We look among 12 crystals of the WC type for one whose mean nearest-neighbour distance is 3.00 Å, to within 0.03 Å. Each candidate is calculated separately with PET-MAD-S 1.6 in UPET. The mean atomic mass is known for all candidates. Here it is:

```
candidate  mean atomic mass (u)
LiAg                      57.41
CuRu                      82.31
TaN                       97.48
MnCo                      56.94
CuIr                     127.88
CdPb                     159.81
AlAg                      67.43
ZnPb                     136.29
MoC                       53.98
InN                       64.41
ZrGa                      80.47
ZrTe                     109.41
```

Among crystals of the WC type, a higher mean atomic mass has mostly gone with a larger mean nearest-neighbour distance in earlier results, so the search uses that.

Starting with LiAg, we get a mean nearest-neighbour distance of 2.78 Å.

The result is below the target, so we move to a higher mean atomic mass. ZrGa has 80.47 u and gives 2.93 Å.

A straight line through the last two results puts the target at a mean atomic mass of about 91.23 u. Of the candidates left, TaN comes nearest, at 97.48 u, and gives 2.22 Å.

The rule of thumb fails for TaN: its result moves away from the target. The mean atomic mass is not the whole story, and we keep going. Since that is too low, we pick a crystal with a higher mean atomic mass, namely CdPb at 159.81 u. It gives 3.33 Å.

On a straight line through the last two points, the target needs a mean atomic mass of roughly 141.28 u. Nearest among those left: ZnPb, at 136.29 u. It gives 2.99 Å.

So this is the crystal we were looking for.